# Finding the share of Mo replaced by Al that gives WMoN2 (Cm) the wanted density of states near the Fermi level

Problem: at which share of Mo replaced by Al does the density of states near the Fermi level of WMoN2 (Cm) reach 0.461 states/eV per atom, to within 0.010 states/eV per atom? We answer this with AM05 calculations in SIESTA 5.4.2. Before the calculations, all structures were relaxed with a different method, PBE. Keep in mind that calculations are available only at 0, 33.3, 66.7 and 100 %, so the answer has to be one of these settings.

At 66.7 %, the first calculation yields 0.273 states/eV per atom. The result falls short of the target. A second point is needed to see the trend, and at 0 % we find 0.455 states/eV per atom. The result lies within the tolerance, and we are done.